Which strain along [100] under uniaxial stress gives Ba3Ti3O8 (C2/m) the transverse strain we want

Here's the question. At what strain along [100] under uniaxial stress does the transverse strain of Ba3Ti3O8 (C2/m) reach 0.22 %, within 0.05 %? We answer it with PET-OMat-S calculations in UPET. The choices are -2, -1, +1 and +2 %. Those are the only settings we can run.

We start at +2 %. That gives −0.44 %. Right now we are too low. Here is the physics: a crystal that is stretched in one direction usually shrinks across it. That points to −1 %. The result is 0.23 %. That is close enough to 0.22 %. The search is done after two runs. Interpolated between the runs, the setting for exactly 0.22 % is about −0.96 %.